Our aim was to tune the biaxial strain in the (010) plane until the density of states near the Fermi level of CoNi2Pd (Pmm2) came within 0.01 states/eV per atom of 1.36 states/eV per atom. All runs were done in VASP with PBEsol. The calculations could be done at -2.4, -1.2, 0, +1.2 and +2.4 % only.

We started at 0 % and got 1.42 states/eV per atom. Since this is too high and we do not yet know which way the value changes, we also ran -1.2 %, which gives 1.40 states/eV per atom. A linear estimate based on the last two runs gives about -3.6 %. We ran -2.4 %, as close to that as possible, and obtained 1.36 states/eV per atom. This is close enough to 1.36 states/eV per atom, and we are done after three runs.